Which of 13 crystals of space group C2 has a volume per atom of 33.8 Å³, within 0.8 Å³? We calculate the volume per atom with PBEsol in VASP, one candidate at a time. Each candidate has a known mean atomic mass, as follows:

\begin{tabular}{lr}
\hline
candidate & mean atomic mass (u) \\
\hline
Mg2Ag4GeSnSe8 & 81.4 \\
AlIn3Sb2As2 & 95.6 \\
Cu2BrN & 55.3 \\
Sn2SeS3 & 68.8 \\
ZnCuAgSnSe4 & 83.9 \\
CdSi2GeO7 & 32.1 \\
LiIn5Te8 & 114.4 \\
Si9Pb & 46.0 \\
Ti4Si7Ge & 38.4 \\
ZnCdHg4Te6 & 145.5 \\
Mg2ZnCdW4O16 & 50.7 \\
BiSbTe2Se & 133.0 \\
Zn3Cd4HgTe8 & 116.7 \\
\hline
\end{tabular}

We use a trend from earlier results. In crystals of space group C2, the volume per atom is mostly larger when the mean atomic mass is higher.

1. We calculate AlIn3Sb2As2 first. It gives 29.8 Å³.
2. Below the target. Next candidate: LiIn5Te8, with a higher mean atomic mass of 114.4 u. Result: 34.1 Å³.

That matches the target. The search stops here.